We seek the strain along [001] under uniaxial stress at which the density of HfTiN (Cmmm) comes to 9.71 g/cm³, within 0.01 g/cm³. Each run is a calculation with PBEsol in VASP. Runs are possible at 0, +1.2, +2.4 and +3.6 % and at no other setting.

At 0 %, the calculation yields 9.84 g/cm³.

The current value is too high. Since stretching a crystal usually lowers its density, the setting should move accordingly. The next run uses +1.2 %. Its value is 9.78 g/cm³.

A straight line through the last two runs reaches the target at about +2.6 %. The nearest available setting is +2.4 %, and it gives 9.71 g/cm³.

The tolerance is satisfied. The search therefore ends.